Reaching a target density in Nb3W2 (Fmmm) by varying the biaxial strain in the (001) plane

The task is to find the biaxial strain in the (001) plane that brings the density of Nb3W2 (Fmmm) to 12.247 g/cm³, within 0.020 g/cm³. Each run is a MACE-MPA-0 calculation in MACE. Runs are available only at -1, 0, +1 and +2 %.

The first run, at 0 %, gives 12.377 g/cm³. At this point the value is too high. A known fact helps here: stretching a crystal usually lowers its density. It points the search toward +2 %. The value for +2 % is 12.219 g/cm³.

The target is bracketed by 0 % and +2 %. A run at +1 %, inside that range, gives 12.294 g/cm³. The target, 12.247 g/cm³, falls between the results for +1 % and +2 %. These two settings are neighbours. Neither run comes within the tolerance. +2 % is closest, with 12.219 g/cm³. Linear interpolation puts the target at about +1.6 %.